Search over the number of layers for a target band gap of WS2 (R3m)

For WS2 (R3m), the number of layers giving a band gap of 1.077 eV (within 0.050 eV) is determined by a series of LDA runs in FLEUR MaX-R8.1. Structures relaxed previously with PBE+D3(BJ) were used for these calculations. Calculations are available for 1, 2, 3 and 5 layers only.

At 5 layers, the first run yields 0.857 eV. A value that is too low was obtained in the first run, which used the extreme setting. Only one side is therefore left, and 2 layers is run next, giving 1.308 eV. The results at 2 layers and 5 layers enclose the target. A run at 3 layers, between these settings, gives 1.070 eV. This result lies within the tolerance, so no further runs are made.